Runs at different values of the share of Hg replaced by Zn were performed with LDA in VASP 6.6.1 in order to bring the bulk modulus of HgSe (zinc blende) to 72.46 GPa, within 0.70 GPa. Runs can be carried out at 0, 25, 50, 75 and 100 % and at no other settings.

At 25 %, a value of 60.60 GPa is obtained. As the value is too low and one run gives no indication of the direction to take, the calculation is repeated at 50 %, yielding 63.69 GPa.

Although the last step was in the correct direction, it was too small. A run at 100 %, further along, yields 72.15 GPa. Since the deviation from 72.46 GPa is within the tolerance, this setting was accepted and the search was terminated after three runs.

For reference, the full sequence of runs is provided in the table that follows.

```
share replaced (%)  bulk modulus (GPa)
25                               60.60
50                               63.69
100                              72.15
```